One candidate at a time, calculations with MACE-MPA-0 in MACE determine the density until one of 12 crystals that contain carbon gives 15.1 g/cm³ within 0.4 g/cm³.

The following table lists the mean atomic mass of each candidate, which is already known.

| candidate | structure | mean atomic mass (u) |
|---|---|---|
| Al2CO | P-6m2 | 20.5 |
| ZrTaCN | P3m1 | 74.5 |
| Nb2GeC | P6_3/mmc | 67.6 |
| Si2Ge3C | P3m1 | 47.7 |
| HfVCN | P4/mmm | 63.9 |
| VSi4C5 | Imm2 | 22.3 |
| Ta2C | Pnnm | 124.6 |
| ZrSnC2 | P3m1 | 58.5 |
| Hf4Al2CO | P-3m1 | 99.5 |
| Li6CS | P-6m2 | 10.7 |
| Ta2NbC3 | P-3m1 | 81.8 |
| Si4Ge4SnC | Imm2 | 53.4 |

The search relies on a trend from earlier results for crystals that contain carbon: where the mean atomic mass is higher, the density is mostly higher as well. Starting with Si2Ge3C, the search obtains 4.3 g/cm³. That is too low, so the next candidate has a higher mean atomic mass: Ta2C, with a mean atomic mass of 124.6 u. It gives 14.9 g/cm³. This crystal meets the target of 15.1 g/cm³, so no further candidate follows.